Task: find the biaxial strain in the (001) plane at which the density of NiCu2Sn (Cmcm) reaches 9.09 g/cm³, within 0.01 g/cm³. Each run calculates the density with PET-OMat-S in UPET. The available settings are -1, -0.5, 0, +0.5 and +1 %. Runs at other settings are not possible.

Starting at 0 %, the result is 9.15 g/cm³. The current value is too high. Since stretching a crystal usually lowers its density, the next run uses +0.5 %, which gives 9.10 g/cm³. This meets the target 9.09 g/cm³ within the tolerance. The search ends here, after two runs.